You want to know what pressure brings the minimum direct gap of Al2B2AsN3 (Pmm2) to 1.15 eV, give or take 0.06 eV. I find out with HSE06@PBE in GPAW. The structures come from an earlier relaxation with rVV10, not with the method used here. The available runs cover 0, 2, 4, 6 and 8 GPa, with nothing in between.

The first run, at 2 GPa, gives 1.68 eV. That is too high, and one run does not tell me which way to go, so I make a second run at 4 GPa. It gives 1.39 eV. A straight line through the last two runs reaches the target at about 5.7 GPa. The nearest setting available is 6 GPa, and it gives 1.14 eV. It falls within the tolerance, which ends the search after three runs.